This search looks for the biaxial strain in the (001) plane that brings the mean nearest-neighbour distance of AlGa3In2N6 (Cm) to 1.9962 Å, to within 0.0020 Å, using SevenNet-l3i5 in SevenNet 0.13.0. Runs are available at -3, -1.5, 0, +1.5 and +3 % and at no other settings.

To begin with, a run at 0 % gives 1.9799 Å. It is known that stretching a crystal usually moves its atoms apart. Since the value found so far is too low, the search shifts accordingly to +1.5 %, where the result is 1.9881 Å. Fitting a straight line to the last two points puts the target near +3.0 %. At +3 %, the nearest setting available, the result is 1.9962 Å. The result sits close enough to the target to count as a hit, and the search finishes after three runs.